The search covers 13 films with (110) faces, looking for one with an electron affinity of 2.648 eV, within 0.100 eV. Each candidate is calculated separately with PBE in VASP.

The following table lists the band gap of the candidates, known from earlier calculations.

| candidate | crystal structure | film | band gap (eV) |
|---|---|---|---|
| MgO(110) | rock salt | 18.0 Å | 2.11 |
| NbCrO4(110) | I4_1md | 7.0 Å | 0.79 |
| Sc2Si2O7(110) | C2/m | 15.4 Å | 3.94 |
| ZnO(110) | zinc blende | 6.5 Å | 1.35 |
| Ca4ZnO5(110) | I4/m | 21.1 Å | 2.29 |
| CsI(110) | CsCl type | 6.6 Å | 3.41 |
| SnSiO4(110) | I4_1/amd | 4.6 Å | 1.73 |
| Pb6SeS5(110) | P2/m | 7.4 Å | 0.98 |
| Li2Se(110) | antifluorite | 17.0 Å | 3.14 |
| HfO2(110) | I4_1/amd | 7.1 Å | 3.31 |
| SiGe(110) | zinc blende | 3.9 Å, H-capped | 2.15 |
| Ga2BiSb(110) | I-42d | 8.9 Å | 0.29 |
| HfSiO4(110) | I4_1/amd | 7.0 Å | 4.22 |

Earlier results for films with (110) faces show that those with a larger band gap mostly have a smaller electron affinity. This guides the choice of the next candidate. The search starts with Ga2BiSb(110), whose electron affinity turns out to be 3.988 eV. The result is too high. Aiming lower, we pick a candidate with a larger band gap, namely ZnO(110) with 1.35 eV, and obtain 4.614 eV. Here the rule of thumb fails: ZnO(110) takes the result away from the target. Clearly the band gap is not the whole story, and the search goes on. Since the result is too high, the search turns to HfO2(110), whose band gap is larger at 3.31 eV. Its result is 2.627 eV. That matches the target of 2.648 eV within the tolerance, so the search ends with this crystal.